Search over 8 crystals of space group Imma for a shear modulus of 21.07 GPa, to within 1.00 GPa. Calculations: SevenNet-0 in SevenNet, one crystal at a time.

Table of volumes per atom for the candidates, taken from earlier calculations:

| candidate | volume per atom (Å³) |
|---|---|
| Zr2CO | 12.7 |
| TiTaAl4 | 16.1 |
| Na2AlNiF7 | 12.2 |
| ZnCdSiO4 | 11.4 |
| LiCuAg | 16.9 |
| ZnCdGeO4 | 12.2 |
| ZnCdSnO4 | 13.4 |
| LiCuPt | 15.4 |

In earlier results for crystals of space group Imma, a lower shear modulus was mostly found together with a larger volume per atom. This steers the choice.

Run 1: TiTaAl4, with a shear modulus of 24.98 GPa. Since the last result is too high, tried LiCuAg (a larger volume per atom, 16.9 Å³) and got 21.57 GPa. LiCuAg gives 21.57 GPa, close enough to 21.07 GPa. Stopping here, two runs in all.